This search looks for the biaxial strain in the (0001) plane that brings the mean nearest-neighbour distance of WS2 (R3m) to 2.378 Å within 0.002 Å. All runs use PET-OMAD-S+D3(BJ) in UPET. Only the settings -3.6, -2.4, -1.2 and 0 % were available for the runs.

With the setting at 0 %, the first result is 2.389 Å. The value so far is too high. Since stretching a crystal usually moves its atoms apart, the next setting is -2.4 %, which gives 2.373 Å. Linear estimation from the last two runs gives about -1.6 %. At -1.2 %, the closest setting available, the result is 2.381 Å. Between -2.4 % and -1.2 %, two neighbouring settings, the result passes through 2.378 Å, but neither one lies within the tolerance. The nearest result is 2.381 Å for -1.2 %. A straight line between them would reach the target at roughly -1.6 %.